# Finding a crystal with a chosen formation energy among crystals that contain aluminium

This part records a search among 9 crystals that contain aluminium for a formation energy of −0.6198 eV/atom, within 0.0200 eV/atom. Each candidate was calculated on its own with PET-OMAD-S in UPET.

Here are the candidates with their mean nearest-neighbour distance, as found in earlier calculations:

```json
[
  {"candidate": "AlIn3 (Cu3Au type)", "mean nearest-neighbour distance (Å)": 3.2147},
  {"candidate": "MgAlAg2 (Heusler)", "mean nearest-neighbour distance (Å)": 2.7862},
  {"candidate": "CaAl2Ge2 (P-3m1)", "mean nearest-neighbour distance (Å)": 2.6287},
  {"candidate": "LiAl2Ag2 (P4/nmm)", "mean nearest-neighbour distance (Å)": 2.6502},
  {"candidate": "ScAlGa (Imma)", "mean nearest-neighbour distance (Å)": 2.7737},
  {"candidate": "Nb4AlC3 (P6_3/mmc)", "mean nearest-neighbour distance (Å)": 2.2691},
  {"candidate": "Al3GaInSb5 (Cm)", "mean nearest-neighbour distance (Å)": 2.6709},
  {"candidate": "AlCu2Ag2 (I4mm)", "mean nearest-neighbour distance (Å)": 2.5697},
  {"candidate": "AlAgS2 (I-42d)", "mean nearest-neighbour distance (Å)": 2.3249}
]
```

The choice of candidates follows earlier results for crystals that contain aluminium: there, those whose mean nearest-neighbour distance is larger mostly have a formation energy that is higher as well.

For the first candidate, AlIn3, I obtained 0.1106 eV/atom.

The value lies above the target, so I went on to AlCu2Ag2, whose mean nearest-neighbour distance is smaller (2.5697 Å). It gave −0.0541 eV/atom.

Since the result was too high, the next candidate needed a smaller mean nearest-neighbour distance. I chose Nb4AlC3, with 2.2691 Å, and got −0.6213 eV/atom.

This crystal is the one I was looking for, so the search ends here.